Which biaxial strain in its plane gives Sb2Te3 (single layer) a band gap of 0.82 eV, within 0.01 eV? Runs with PBE+D3(BJ) in Quantum ESPRESSO 7.5 are used to find it. Runs are available only at -3, -1.5, 0, +1.5 and +3 %.

The first run, at 0 %, gives 0.78 eV. This is below the target. A second run at +1.5 % is needed to see the trend. It gives 0.62 eV. The step went the wrong way, so the search turns back. The run at -1.5 % gives 0.82 eV. No further runs are needed. The tolerance is met.